Search over thickness of a film with (110) faces for a prescribed surface energy of PbS (rock salt)

We sought the thickness of a film with (110) faces at which the surface energy of PbS (rock salt) reaches 0.40 J/m², within 0.01 J/m², using PBEsol calculations in VASP 6.6.1. Runs are available at 4.2, 8.3, 12.5 and 16.7 Å and at no other settings.

We began at 16.7 Å, which yields 0.43 J/m². Since the first run was made at an extreme setting and the value obtained was too high, the remaining settings all lie on one side. Of these, 12.5 Å is the next, and it gives 0.40 J/m². As this falls within the tolerance, the search stops, having taken two runs in total.